This search looks among 15 crystals that contain tellurium for one with a volume per atom of 23.56 Å³, within 0.50 Å³. Candidates are calculated one by one with PET-OMat-S+D3(BJ) in UPET. For each candidate, the known mean atomic mass is shown in the table.

| candidate | structure | mean atomic mass (u) |
|---|---|---|
| In4TeSe2S | R3m | 97.1 |
| Bi3SbTe6 | C2/m | 151.4 |
| In6Te3Se2S | Cm | 105.1 |
| Sb2As2Te3Se3 | C2/m | 101.3 |
| P2TeSeS | C2/m | 60.1 |
| Ga2TeSe | R3m | 86.5 |
| BeCd2Te2Se | P3m1 | 94.7 |
| Mo4Te4Se3S | P3m1 | 96.9 |
| Zn5Te2SeS2 | Imm2 | 72.5 |
| Zn10Te3SeS6 | P1 | 65.4 |
| TaCu3Te3Se | R3m | 104.2 |
| RbYTeO | Pmm2 | 79.5 |
| Mo4Te3S5 | Cm | 77.2 |
| BiSb3Te3Se3 | R3m | 119.4 |
| In2Te5 | I4/m | 123.9 |

Earlier results for crystals that contain tellurium show a trend. Those with a higher mean atomic mass mostly have a larger volume per atom. We use this to guide the choice.

The first candidate is BiSb3Te3Se3. Its volume per atom comes out at 29.48 Å³.

This is too high, so the next candidate has a lower mean atomic mass: BeCd2Te2Se, with 94.7 u. It gives 28.08 Å³.

The result is above the target. The next choice is Zn5Te2SeS2, with a lower mean atomic mass of 72.5 u. It gives 23.39 Å³.

This is the crystal we were looking for. No more candidates are needed.